The target for Mg5ZnS6 (C2/m) is a uniaxial stress of 1.479 GPa, within 0.200 GPa. The setting to find is the strain along [100] under uniaxial stress, and SevenNet-0 calculations in SevenNet are used for it. Only a fixed set of settings can be run here: -2, -1, +1 and +2 %.

Run one is at +2 % and yields 1.907 GPa. So far the result is too high. We know that more stretching needs more tensile stress. That points to −1 %, which gives −1.035 GPa. The target is crossed somewhere between −1 % and +2 %, so we try +1 %. The result is 0.971 GPa. Between +1 % and +2 % there are no other settings, and the target of 1.479 GPa lies between their results. Neither result is within the tolerance, so no setting fits. The best we have is +2 %, giving 1.907 GPa. A linear estimate places the target near +1.5 %.

Below is a summary of the runs, in the sequence they were carried out.

\begin{tabular}{lr}
\hline
strain (\%) & uniaxial stress (GPa) \\
\hline
2 & 1.907 \\
-1 & -1.035 \\
1 & 0.971 \\
\hline
\end{tabular}